Finding the right biaxial strain in the (001) plane for a chosen density in TiO2 (I4_1/amd)

At which biaxial strain in the (001) plane does the density of TiO2 (I4_1/amd) reach 3.89 g/cm³, within 0.01 g/cm³? Calculations with r2SCAN+D3(BJ) in the unnamed plane-wave code can answer this. Runs were possible at a fixed set of settings only. These were -2, -1, 0, +1 and +2 %.

The first run is at 0 %. It gives 3.91 g/cm³. It is known that stretching a crystal usually lowers its density. With the value too high, the search turns to +1 %. The result there is 3.89 g/cm³. That is within the tolerance, and the search ends.